**Finding the strain along [1-100] under uniaxial stress that gives SrGa2 (P6/mmm) the wanted density**

This search looks for the strain along [1-100] under uniaxial stress that gives SrGa2 (P6/mmm) a density of 4.91 g/cm³, within 0.01 g/cm³. All runs use optB88-vdW in CP2K. The available settings are -4.5, -3, -1.5 and 0 %, and no others can be run.

At 0 %, the first calculation gives 4.77 g/cm³. The value so far is too low. Since stretching a crystal usually lowers its density, the next setting to try is -3 %, and it gives 4.87 g/cm³.

From a straight line through the last two points, the target should be at roughly -4.2 %. At -4.5 %, the nearest setting, we get 4.91 g/cm³. This is close enough to the target of 4.91 g/cm³, which ends the search after three runs.

Below is the complete run log for this search, in the order the runs were made.

```
strain (%)  density (g/cm³)
0                      4.77
-3                     4.87
-4.5                   4.91
```